Adjusting the pressure to set the volume per atom of Pb3IF5 (Cmc2_1)

For Pb3IF5 (Cmc2_1), the goal is a volume per atom of 18.078 Å³ within 0.080 Å³, and PBEsol calculations in Quantum ESPRESSO are used to find the pressure that achieves it. Only the settings 0, 1.5, 3 and 4.5 GPa were available for the calculations, and any answer must be drawn from them.

Starting at 1.5 GPa, the calculation returns 18.948 Å³. The value so far was too high. Because pressure lowers the volume per atom, the next run used 3 GPa, which gave 18.482 Å³. Drawing a straight line through the last two results places the target near 4.3 GPa. The run at 4.5 GPa, the nearest possible setting, gives 18.097 Å³. This meets the target of 18.078 Å³ within the tolerance, and the search stops.